The task is to pick, from 13 crystals that contain zinc, a crystal whose minimum direct gap is 1.68 eV, give or take 0.07 eV. Each candidate is calculated in turn with PBEsol, using VASP.

The following table gives one value per candidate: its volume per atom, as found in earlier calculations.

```
candidate    structure  volume per atom (Å³)
ZnTe            P6_222                 25.15
Ta2ZnO6           C2/m                 12.19
ZnS             P6_3mc                 19.24
Sc2ZnTe2Se2         C2                 30.14
Zn2Pb2Te3S          Pm                 29.08
ZnAlInTe2S2         C2                 26.84
Zn6TeS5           P31m                 20.52
MgZn2SnO4           Pm                 13.38
MgZnCd3Te5         R3m                 32.77
Zn5Te4Se            Cm                 26.77
CaZnO2            Cmmm                 15.00
KZnSb         P6_3/mmc                 30.53
ZnHgS2             R3m                 22.21
```

Earlier results for crystals that contain zinc show that those with a larger volume per atom mostly have a smaller minimum direct gap. We can use this to guide our choice among the candidates.

We begin the search with Sc2ZnTe2Se2. The result is 1.41 eV. Too low. So the next pick has a smaller volume per atom. Zn2Pb2Te3S, with 29.08 Å³, gives 0.34 eV. Here the rule of thumb fails: Zn2Pb2Te3S takes us away from the target. The volume per atom is a useful guide, but not the only thing that counts. We go on to the next step. Since the value is too low, a crystal with a smaller volume per atom is chosen next. This is ZnS, with 19.24 Å³, and it gives 2.12 eV. A straight line through the last two results puts the target at a volume per atom of about 21.67 Å³. Of the candidates left, ZnHgS2 comes nearest, with 22.21 Å³, and it gives 0.35 eV. Joining the last two results with a straight line points to a volume per atom near 19.98 Å³. We choose Zn6TeS5, whose volume per atom of 20.52 Å³ is closest, and get 1.71 eV. This lies close enough to 1.68 eV, so the search ends with this crystal after five runs.